For 10 crystals of space group I422 that contain lead I look for a lattice parameter a of 7.572 Å, allowing 0.020 Å. The lattice parameter a is calculated in GPAW with PBE, one candidate after another.

The mean atomic mass of each candidate is already known and is listed below.

| candidate | mean atomic mass (u) |
|---|---|
| CaPbB4C4 | 33.9 |
| CoHgPb4 | 181.4 |
| AuRhPb4 | 188.1 |
| CoAuPb4 | 180.8 |
| HgPtPb4 | 204.1 |
| HgRhPb4 | 188.7 |
| AuPdPb4 | 188.7 |
| AgAuPb4 | 188.9 |
| NiAuPb4 | 180.7 |
| NiHgPb4 | 181.3 |

In earlier results for crystals of space group I422 that contain lead, crystals with a higher mean atomic mass mostly had a larger lattice parameter a. I rely on this when picking the next candidate. For AgAuPb4, the first candidate, the result is 7.432 Å. That is too low, so I turn to a crystal with a higher mean atomic mass: HgPtPb4, whose mean atomic mass is 204.1 u. It gives 7.558 Å. This crystal fits 7.572 Å, and it ends the search after two runs.